Selecting from films with (11-20) faces by ionisation energy

The goal is an ionisation energy of 5.742 eV, within 0.040 eV. We test 10 films with (11-20) faces one by one, using PBEsol in GPAW 26.7.0. All geometries had been optimized with LDA before this work. The band gap of the candidates, from earlier calculations, is listed below.

| candidate | crystal structure | film | band gap (eV) |
|---|---|---|---|
| NaYF4(11-20) | – | 8 Å, Y at the surface | 6.2 |
| Cd2TeS(11-20) | P3m1 | 8.6 Å | 1.6 |
| Cd2TeSe(11-20) | P3m1 | 11.0 Å | 1.3 |
| HfSiC2(11-20) | P3m1 | 10.0 Å | 1.3 |
| AlInSbP(11-20) | R3m | 8.4 Å | 0.9 |
| MnCdTe2(11-20) | P-3m1 | 4.1 Å | 0.5 |
| Ga2SbP(11-20) | R3m | 8.1 Å | 0.9 |
| Al2AsP(11-20) | P3m1 | 5.9 Å | 1.1 |
| LiGaO2(11-20) | R-3m | 8.7 Å | 2.8 |
| GaInN2(11-20) | P3m1 | 10.0 Å | 0.8 |

The choice follows a trend from earlier results for films with (11-20) faces: where the band gap is larger, the ionisation energy is mostly higher. First, HfSiC2(11-20): the ionisation energy is 3.800 eV. Since the value is too low, we try NaYF4(11-20). Its band gap of 6.2 eV is larger. The result is 7.382 eV. This is too high, so a crystal with a smaller band gap is next: LiGaO2(11-20), with 2.8 eV. It gives 5.911 eV. Too high, so a crystal with a smaller band gap is tried: Cd2TeS(11-20), at 1.6 eV, which gives 5.563 eV. The search found no matching crystal. Judging by the results and the guiding rule, the wanted band gap lies between 1.6 eV and 2.8 eV. The untried candidates all fall outside these limits. Of the computed crystals, LiGaO2(11-20) came nearest, at 5.911 eV.